Selecting among crystals of space group C2/m by mean nearest-neighbour distance

The task is to find which of 13 crystals of space group C2/m has a mean nearest-neighbour distance of 2.42 Å, within 0.04 Å. The mean nearest-neighbour distance is computed with LDA in SIESTA 5.4.2, one candidate at a time.

The candidates and their known mean atomic mass are listed below.

```json
[
  {"candidate": "TaWSi4", "mean atomic mass (u)": 80},
  {"candidate": "Si3CO8", "mean atomic mass (u)": 19},
  {"candidate": "SiGePb2O8", "mean atomic mass (u)": 54},
  {"candidate": "ZrSnS4", "mean atomic mass (u)": 56},
  {"candidate": "NiHgPd2O4", "mean atomic mass (u)": 67},
  {"candidate": "Zr5TiN6", "mean atomic mass (u)": 49},
  {"candidate": "ScSbTe2Se", "mean atomic mass (u)": 100},
  {"candidate": "PdPtSe2", "mean atomic mass (u)": 115},
  {"candidate": "AlGa2Au3O6", "mean atomic mass (u)": 71},
  {"candidate": "YScN2", "mean atomic mass (u)": 40},
  {"candidate": "Hf2TiWC4", "mean atomic mass (u)": 80},
  {"candidate": "InB3N4", "mean atomic mass (u)": 25},
  {"candidate": "TaNbP2", "mean atomic mass (u)": 84}
]
```

Among crystals of space group C2/m, a higher mean atomic mass has mostly gone with a larger mean nearest-neighbour distance in earlier results, and this guides which candidate to try next.

Starting with Zr5TiN6, we obtain 2.21 Å. Since the value is too low, the next choice is NiHgPd2O4, whose mean atomic mass of 67 u is higher. It yields 1.94 Å. NiHgPd2O4 did not follow the rule of thumb and moved the result away from the target. We continue, keeping in mind that mean atomic mass is not the whole story. Since the value is too low, the next choice is PdPtSe2, whose mean atomic mass of 115 u is higher. It yields 2.44 Å. This crystal falls within the tolerance of the target, so the search ends with it.